## On the strain along [111] under uniaxial stress required for a specified density in HfRu (CsCl type)

This section seeks the strain along [111] under uniaxial stress for which HfRu (CsCl type) attains a density of 14.05 g/cm³, allowing a deviation of 0.01 g/cm³. The density is calculated with PBEsol using VASP. Runs were possible at -1.5, 0, +1.5 and +3 % only, and the discussion below is confined to these settings.

The search begins at 0 %, where the result is 14.13 g/cm³. At +1.5 %, the calculation gives 14.05 g/cm³. This setting was selected because the preceding value was too high and because stretching a crystal usually lowers its density. This lies within the tolerance, and the search therefore ends after two runs.